The aim is to find, among 9 crystals of space group R3m, one whose maximum zone-centre phonon frequency without LO shift is 583.54 cm⁻¹ to within 20.00 cm⁻¹. Each candidate is calculated in turn with SevenNet-0, using SevenNet 0.13.0.

From earlier calculations, the volume per atom is already known for every candidate:

```
candidate,volume per atom (Å³)
Ti2FeCoSb2,17.10
Ti4CrFe2Cu,13.45
ZrSnPb2O6,14.72
Al2Cd3O6,12.97
Ba3Na2Sr3,53.62
ZnCd4Te4Se,33.70
CaTiO2F2,11.52
Y2AlGa2N5,11.47
ZrHf2CN,14.98
```

Among crystals of space group R3m, a larger volume per atom has mostly gone with a lower maximum zone-centre phonon frequency without LO shift in earlier results. We use that to guide the choice. Our first calculation is for CaTiO2F2 and gives 718.64 cm⁻¹. The result is too high, so the next volume per atom should be larger. ZrHf2CN has 14.98 Å³. It gives 576.90 cm⁻¹. This crystal meets the requirement, which finishes the search after two runs.